The question is which strain along [010] under uniaxial stress brings the maximum zone-centre phonon frequency without LO shift of GaAlN2 (Pmc2_1) to 743.2 cm⁻¹, within 0.8 cm⁻¹. It is answered with r2SCAN in the unnamed plane-wave code. The data set covers -3, -2, -1 and 0 % and no other settings.

First run: at 0 %, 732.2 cm⁻¹. The first result, from an end setting, was too low. Settings on one side are all that is left. We try −2 % next. The result is 743.7 cm⁻¹. The target is met at −2 %, with 743.7 cm⁻¹, after two runs. For exactly 743.2 cm⁻¹, interpolation between the runs gives about −1.91 %.